We searched for the pressure that gave KLiTa2O6 (R32) a volume per atom of 11.71 Å³, within 0.02 Å³. The calculations used PBEsol in Quantum ESPRESSO. Runs were possible only at 0, 1.5, 3 and 4.5 GPa.

The search began at 0 GPa, which gave 11.96 Å³. We had a value that was too high. The physics was clear: pressure lowers the volume per atom. So 1.5 GPa came next. Its result was 11.83 Å³.

From the last two runs, a straight line gave about 2.9 GPa. We took 3 GPa, the closest available. It gave 11.71 Å³. This was within the tolerance. The search stopped.